Locating the strain along [010] under uniaxial stress at which Y2TaNbO8 (P2) attains a given uniaxial stress

Using SevenNet with SevenNet-0, we determine the strain along [010] under uniaxial stress at which the uniaxial stress of Y2TaNbO8 (P2) comes to -1.8 GPa, allowing a tolerance of 0.3 GPa. Runs are limited to -3, -1.5, +1.5 and +3 %, and no intermediate settings are available.

We begin at +3 %, which gives 2.2 GPa. Physically, more stretching needs more tensile stress. As the value so far is too high, the next run was made with +1.5 %, which yields 1.4 GPa.

The last two results define a straight line that meets the target at about -4.5 %. At -3 %, the nearest setting available, the value is -4.0 GPa. A straight line through the last two runs reaches the target at about -1.2 %. The nearest available setting is -1.5 %, which gives -1.8 GPa. The target value is thus reached within the tolerance, and the search ends at this point.